## Finding the biaxial strain in the (001) plane at which Cu12Sn3Sb (Pmm2) reaches a target density

Calculations at the PBE level in VASP were used to locate the biaxial strain in the (001) plane at which Cu12Sn3Sb (Pmm2) attains a density of 8.813 g/cm³, to within 0.008 g/cm³. Runs can be carried out only at -1.5, -0.75, 0, +0.75 and +1.5 %, with no intermediate settings.

The first run, at 0 %, gives 8.713 g/cm³. So far the value is too low. It is known that stretching a crystal usually lowers its density, and the search therefore continues with -1.5 %, for which we obtain 8.814 g/cm³. This agrees with the target of 8.813 g/cm³ within the tolerance, and the search therefore ends here. An exact value of 8.813 g/cm³ would correspond, by interpolation, to about -1.485 %.